Goal: among 12 crystals of two elements, find one whose heat capacity at 300 K is 18.93 J/(K·mol of atoms), allowing 0.20 J/(K·mol of atoms) either way. We run r2SCAN in VASP 6.6.1 for one candidate at a time.

Here is the mean nearest-neighbour distance of each candidate, taken from earlier calculations.

```json
[
  {"candidate": "Al2O3", "structure": "Cmc2_1", "mean nearest-neighbour distance (Å)": 1.72},
  {"candidate": "CaSi2", "structure": "P4_332", "mean nearest-neighbour distance (Å)": 2.61},
  {"candidate": "VPt", "structure": "Pmma", "mean nearest-neighbour distance (Å)": 2.67},
  {"candidate": "VSe", "structure": "WC type", "mean nearest-neighbour distance (Å)": 2.51},
  {"candidate": "V3Mo", "structure": "Fm-3m", "mean nearest-neighbour distance (Å)": 2.62},
  {"candidate": "CdTe", "structure": "zinc blende", "mean nearest-neighbour distance (Å)": 2.84},
  {"candidate": "CoSi", "structure": "C2/m", "mean nearest-neighbour distance (Å)": 2.31},
  {"candidate": "La2O3", "structure": "P-3m1", "mean nearest-neighbour distance (Å)": 2.44},
  {"candidate": "Al2Cu", "structure": "antifluorite", "mean nearest-neighbour distance (Å)": 2.48},
  {"candidate": "SrS", "structure": "rock salt", "mean nearest-neighbour distance (Å)": 3.02},
  {"candidate": "TiN", "structure": "rock salt", "mean nearest-neighbour distance (Å)": 2.12},
  {"candidate": "CaF2", "structure": "Pnma", "mean nearest-neighbour distance (Å)": 2.32}
]
```

To choose among the candidates, we lean on earlier results for crystals of two elements. In those, a larger mean nearest-neighbour distance mostly came with a higher heat capacity at 300 K.

1. The first candidate, CdTe, gives 24.45 J/(K·mol of atoms).
2. That is too high, so we pick a crystal with a smaller mean nearest-neighbour distance next: TiN, whose mean nearest-neighbour distance is 2.12 Å. It gives 18.90 J/(K·mol of atoms).

This crystal meets the target of 18.93 J/(K·mol of atoms) within the tolerance, and the search ends.